Searching crystals of the CdI2 type for a given Fermi velocity

This page records a search among 8 crystals of the CdI2 type for a Fermi velocity of 4.55 ×10⁵ m/s (tolerance 0.10 ×10⁵ m/s). Each candidate was calculated individually with LDA (VWN) as implemented in FLEUR MaX-R8.1. The geometries were taken from an earlier relaxation performed with PBE+D3(BJ).

The following table gives the previously known mean atomic mass for every candidate.

```
candidate  mean atomic mass (u)
IrTe2                    149.14
PdTe2                    120.54
TiTe2                    101.02
ZrTe2                    115.47
TiSe2                     68.60
ZnSe2                     74.44
HfTe2                    144.56
MoS2                      53.36
```

Earlier results for crystals of the CdI2 type show that those with a higher mean atomic mass mostly have a higher Fermi velocity. This tendency guides the choice of the next candidate.

For IrTe2, the first candidate, the calculated Fermi velocity is 6.00 ×10⁵ m/s. The next candidate is TiTe2, selected for its lower mean atomic mass of 101.02 u, since the previous value was too high. Its result is 4.49 ×10⁵ m/s. Since the value is within the tolerance, this crystal is identified as the one sought, and no further candidates need to be examined.